To identify a crystal with a band gap of 3.99 eV (tolerance 0.20 eV) among 12 crystals that contain lithium, r2SCAN calculations were run in VASP 6.6.1 for one candidate at a time. Previously calculated values of the mean nearest-neighbour distance for the candidates are summarised below.

```
candidate	mean nearest-neighbour distance (Å)
LiInS2 (I-42d)	2.4456
SrLi2Si2 (I4/mmm)	2.6679
LiAgO (half-Heusler)	2.3139
LiLaHfTiO6 (F-43m)	2.1180
LiIn2Ir (Heusler)	2.8087
Li4Cd2GeSnS8 (Pm)	2.3636
LiAl (Fd-3m)	2.7459
LiAlAu2 (Heusler)	2.7003
KLi2BN2 (I4/mmm)	1.8542
NaLiCO3 (C2/m)	1.5820
KLi3Br4 (Pm-3m)	2.9499
NaLiO2 (P6_3/mmc)	1.9146
```

Among crystals that contain lithium, earlier results showed that the band gap was mostly smaller where the mean nearest-neighbour distance was larger, and candidates were chosen accordingly. For SrLi2Si2, the first crystal calculated, the result was 0.00 eV. The next candidate, KLi2BN2, was chosen for its smaller mean nearest-neighbour distance of 1.8542 Å, because the previous value was too low. It gave 3.88 eV. This crystal met the requirement, and the search ended after two runs.